The question is at which share of In replaced by Ga the lattice parameter c of AlIn4As5 (Cm) reaches 17.77 Å, within 0.05 Å. I approached it with PET-OMat-S calculations in UPET. It should be said that the calculations are restricted to 0, 37.5, 62.5, 87.5 and 100 %.

At 62.5 %, the calculation gives 17.16 Å. This falls short of the target. To find out which direction raises it, a second run at 0 % was made, giving 17.79 Å. That is close enough to the target of 17.77 Å, and the search concludes after two runs.